Which of 13 crystals that contain calcium has a refractive index of 1.712, within 0.040? To find out, we calculate the refractive index of one candidate after another with r2SCAN+D3(BJ)-ATM in the unnamed code.

Earlier calculations provide the band gap for every candidate, as summarised below.

| candidate | structure | band gap (eV) |
|---|---|---|
| CaZnC2O6 | R-3 | 4.81 |
| SrCaTi2O6 | I-42m | 2.61 |
| CaC2 | C2/m | 2.59 |
| SrCaTi2O6 | R3 | 4.08 |
| CaGaAsO | P6_3mc | 2.10 |
| Ca4Bi2O | I4/mmm | 1.17 |
| SrCa2As2 | P-3m1 | 1.89 |
| CaInAsO | P6_3mc | 1.34 |
| CaSe | rock salt | 2.48 |
| Ca2PH3O6 | P-62m | 2.03 |
| CaO | rock salt | 4.20 |
| Ca2AsH3O6 | P-62m | 1.56 |
| CaTiO3 | R-3 | 4.16 |

The choice of candidates is guided by earlier results for crystals that contain calcium, in which a larger band gap mostly came with a lower refractive index.

We start with SrCa2As2, which gives 2.539.

That is above the target, so we choose CaO, whose band gap of 4.20 eV is larger. It gives 1.878.

Following a straight line through the last two results, the target should lie near a band gap of 4.78 eV. The closest remaining candidate, CaZnC2O6 at 4.81 eV, gives 1.706.

The search is complete after three runs, with this crystal as the result.